### Density of La2WS6 (R-3) as a function of pressure

At which pressure does the density of La2WS6 (R-3) come to 5.587 g/cm³, within 0.030 g/cm³? Runs with PBE in GPAW 26.7.0 were made to find out. Runs were possible only at the following settings: 0, 1.5, 3 and 4.5 GPa.

At 1.5 GPa, the first run gave 5.531 g/cm³. The next setting, 4.5 GPa, was chosen on the side indicated by the fact that pressure raises the density, as the value so far was too low. It gave 5.789 g/cm³.

Since the target fell between the runs at 1.5 GPa and 4.5 GPa, 3 GPa was tried next and gave 5.665 g/cm³. No setting met the tolerance. The target of 5.587 g/cm³ lay between the results for the neighbouring settings 1.5 GPa and 3 GPa, but neither was close enough. The closer of the two was 1.5 GPa, with 5.531 g/cm³. A straight line between the two results reached the target at about 2.1 GPa.